This report covers a search for the pressure that gives Ca (fcc) a lattice parameter a of 5.22 Å within 0.03 Å, based on PBE calculations in GPAW. The search is confined to 0, 2, 4 and 8 GPa, since runs are possible at these settings only.

A first run at 0 GPa gives a value of 5.52 Å. The result so far is too high, and pressure usually shortens the lattice parameters. On that basis the search continues with 4 GPa, which returns 5.22 Å. The search ends here, since the result is close enough to the target. Total: two runs.